I searched 13 crystals that contain lead for a transverse speed of sound of 2.846 km/s, allowing 0.070 km/s. The calculations were made with SevenNet-0+D3(BJ) in SevenNet, one candidate after another. Each candidate's mean atomic mass, known in advance, is given below:

| candidate | mean atomic mass (u) |
|---|---|
| SrZr2PbO6 (Cmmm) | 57 |
| ScTaPb2O6 (Amm2) | 74 |
| ZrAl2PbO6 (P4/mmm) | 45 |
| K2GePbO4 (C2) | 53 |
| TaPbSbO6 (F-43m) | 67 |
| NbAlPb2O6 (Pmm2) | 63 |
| Ba2TiPbO6 (P4/mmm) | 63 |
| CsPbI3 (cubic perovskite) | 144 |
| Ba2Sr4SnPbO2 (P-4m2) | 98 |
| HfTiPb2O6 (Amm2) | 74 |
| HfSnPb2O6 (C2/m) | 81 |
| SiSnPb2O8 (Cmm2) | 57 |
| Cs2GePbCl6 (Fm-3m) | 76 |

The search was guided by a trend seen in earlier results for crystals that contain lead, namely that a higher mean atomic mass mostly comes with a lower transverse speed of sound.

1. The first calculation, for Cs2GePbCl6, gave 1.593 km/s.
2. The result being too low, the next candidate was ZrAl2PbO6, which has a lower mean atomic mass (45 u). It gave 3.801 km/s.
3. The result being too high, the next candidate was ScTaPb2O6, which has a higher mean atomic mass (74 u). It gave 2.302 km/s.
4. Since this falls short of the target, I turned to a crystal with a lower mean atomic mass, namely SrZr2PbO6 (57 u), and obtained 3.464 km/s.
5. The last two results, taken on a straight line, point to a mean atomic mass of about 66 u. With 67 u, TaPbSbO6 comes nearest of the remaining candidates, and its result was 2.742 km/s.
6. That is too low, so I took a crystal with a lower mean atomic mass next: NbAlPb2O6, with a mean atomic mass of 63 u. It gave 2.838 km/s.

This is the crystal I was looking for, so the search ends here.